Using PET-OMAD-S in UPET 0.3.1, I searched for the pressure that gives HfB2 (P6/mmm) a Grüneisen parameter of 1.54, within 0.04. I could only run the calculations at 0, 2.5, 5 and 10 GPa.

I start at 2.5 GPa, which gives 1.30. Too low so far. Since a single run does not fix the direction, I run at 10 GPa as well and get 1.64. Since the target falls between the runs at 2.5 GPa and 10 GPa, I run next at 5 GPa in between and get 1.42. No setting meets the tolerance. The target of 1.54 lies between the results for 5 GPa and 10 GPa, which are neighbours, but neither is close enough. The closest is 10 GPa with 1.64, and a straight line between the two results reaches the target at about 7.7 GPa.

All runs mentioned so far are summarized below, in the order they were done.

```
pressure (GPa),Grüneisen parameter at 300 K
2.5,1.30
10,1.64
5,1.42
```